Goal: find the biaxial strain in the (0001) plane at which the effective hole mass of Ga4Se3S (P3m1) is 0.303 mₑ, give or take 0.006 mₑ. The calculations are done with LDA in GPAW. We relaxed the structures with r2SCAN+D3(BJ) first and then ran the calculations on them. The available settings are -4.5, -3, -1.5 and 0 %, and no others can be run.

Starting at -4.5 %, we get 0.374 mₑ. The first run already used the setting at one end of the range, and the result came out too high. That leaves only the settings on one side, so the next run uses -3 %, which gives 0.337 mₑ. A linear estimate from the last two runs gives about -1.6 %. The nearest setting we can use is -1.5 %, and it gives 0.301 mₑ. The target of 0.303 mₑ is met within the tolerance, and the search ends here.

For reference, this is the full list of runs, oldest first:

```
strain (%),hole mass (mₑ)
-4.5,0.374
-3,0.337
-1.5,0.301
```